Task for Al2NiRu (P4/mmm): tune the biaxial strain in the (001) plane until the mean nearest-neighbour distance hits 2.497 Å, within 0.002 Å. All runs use PBEsol in Quantum ESPRESSO 7.5. The only settings we can calculate are -3, -2, -1 and 0 %.

At 0 % the calculation returns 2.534 Å. The value so far is too high. Since stretching a crystal usually moves its atoms apart, the next run moves to -2 %, which gives 2.509 Å.

A straight line through the last two runs reaches the target at about -3.0 %. The nearest available setting is -3 %, and it gives 2.498 Å. This meets the target of 2.497 Å, so no further runs are needed.